**Adjusting pressure to reach a chosen lattice parameter a in ZrTi4N5 (Immm)**

Aim: find the pressure at which the lattice parameter a of ZrTi4N5 (Immm) reaches 3.024 Å, within 0.001 Å. Calculations with AM05 in SIESTA answer this. The available settings are 0, 1.5, 3 and 6 GPa. No other setting can be run.

Run 1 is at 0 GPa. It gives 3.026 Å. The value so far is too high. Since pressure usually shortens the lattice parameters, the next setting is 3 GPa. It gives 3.015 Å. Since the target lies between the results at 0 GPa and 3 GPa, the next run is at 1.5 GPa. It gives 3.021 Å. The target 3.024 Å falls between two neighbouring settings, 0 GPa and 1.5 GPa. Neither result is within the tolerance. The search stops here. The nearest result comes from 0 GPa and is 3.026 Å. Interpolating linearly, the target would be reached at about 0.6 GPa.